The question is which of 11 crystals of two elements has a maximum zone-centre phonon frequency without LO shift of 141 cm⁻¹, within 10 cm⁻¹. Candidates were calculated one after another with WC using Quantum ESPRESSO 7.5. Known values of mean atomic mass for the candidates are given in the table.

| candidate | structure | mean atomic mass (u) |
|---|---|---|
| HfN | rock salt | 96.2 |
| NiGe | CsCl type | 65.7 |
| WC | rock salt | 97.9 |
| NaN3 | R-3m | 16.3 |
| PbSe | NiAs type | 143.1 |
| Al3Rh | Cu3Au type | 46.0 |
| Al2Co | antifluorite | 37.6 |
| NaAs3 | R-3m | 61.9 |
| CsI | rock salt | 129.9 |
| AuSn | NiAs type | 157.8 |
| InAs | wurtzite | 94.9 |

For crystals of two elements, earlier results indicate that the maximum zone-centre phonon frequency without LO shift is mostly lower where the mean atomic mass is higher. This was taken into account when the candidates were chosen. First, Al3Rh was calculated, yielding a maximum zone-centre phonon frequency without LO shift of 364 cm⁻¹. A crystal with a higher mean atomic mass was needed after this high value, and NaAs3, at 61.9 u, was calculated, giving 338 cm⁻¹. Too high a result led to the choice of a crystal with a higher mean atomic mass, namely NiGe (65.7 u), which yielded 145 cm⁻¹. Since the result corresponds to the target of 141 cm⁻¹, this crystal was taken as the one sought.